The volume per atom of KSbS2 (C2/c) as a function of biaxial strain in the (001) plane

My aim in this section is to find the biaxial strain in the (001) plane at which KSbS2 (C2/c) attains a volume per atom of 30.6 Å³, to within 0.1 Å³. The calculations were done with r2SCAN, using VASP. The available data are limited to the settings -0.75, 0, +0.75 and +1.5 %.

The first run, at +0.75 %, gives 30.2 Å³. It is known that stretching a crystal usually gives it more volume. With the current value too low, this points me towards +1.5 %, where the result is 30.6 Å³. That is close enough to 30.6 Å³, and the search is complete.